The aim is to identify, among 13 crystals of space group Pc, one with a formation energy of -3.30 eV/atom within 0.10 eV/atom, and to this end the candidates are calculated one at a time with PBEsol in VASP 6.6.1.

As a starting point, the table below collects the volume per atom of each candidate, as obtained in earlier calculations.

| candidate | volume per atom (Å³) |
|---|---|
| La2ZnAg2Sn | 23.971 |
| ZrHf3Si4 | 16.834 |
| BaHg2Si2Te7 | 33.111 |
| GaInAsN | 18.798 |
| ZnCd2HgS4 | 23.436 |
| BaHg2Si2Se7 | 28.951 |
| In4Sb2AsP | 30.623 |
| HfWO4 | 10.783 |
| MgCdHg2Te4 | 34.232 |
| BaHg2Si2S7 | 27.014 |
| ScTaO4 | 10.751 |
| In4SbAs3 | 29.785 |
| KH2Br2ClO | 22.073 |

The choice of candidates is guided by earlier results for crystals of space group Pc, in which the formation energy is mostly higher where the volume per atom is larger. Starting with ZrHf3Si4, the calculation gives a formation energy of -0.93 eV/atom. The result is too high, so a candidate with a smaller volume per atom is needed, and ScTaO4, at 10.751 Å³, gives -3.28 eV/atom. This crystal thus meets the target of -3.30 eV/atom, which concludes the search.